We search 17 crystals of space group Amm2 for one with a formation energy of -3.21 eV/atom, give or take 0.10 eV/atom, running PBEsol in Quantum ESPRESSO for one candidate at a time.

We already have the mean atomic mass of each candidate, listed here:

```
candidate    mean atomic mass (u)
MgHf4ZnO10                   60.2
Sr2TaBiO6                    66.1
LaZrCoAu                    121.5
SrCaRu2O6                    42.6
ZrHfTi2O8                    41.1
Na4Au2CS                     66.2
Mn3Pt2Re3                   139.2
PdPt3Ir2Si3                 128.9
InAgAu2                     154.2
RbK3Hg2O4                    66.8
ScTaPb2O6                    73.6
La2Ni4SiGe3                  75.9
ZrTiPb2O6                    64.9
Ti3Ta3Si4                    79.9
Ti3Co2NiSi3                  44.9
BaCaZr2O6                    45.6
NbCo4Ir2W                   112.1
```

For crystals of space group Amm2, earlier results link a higher mean atomic mass to a higher formation energy in most cases. That guides which candidate comes next.

We begin the search at PdPt3Ir2Si3, which yields -0.52 eV/atom. Too high. We pick BaCaZr2O6 with a lower mean atomic mass of 45.6 u and obtain -3.33 eV/atom. Below target, so a higher mean atomic mass is next: MgHf4ZnO10 (60.2 u) gives -3.21 eV/atom. The result meets the target of -3.21 eV/atom, so this crystal is the answer.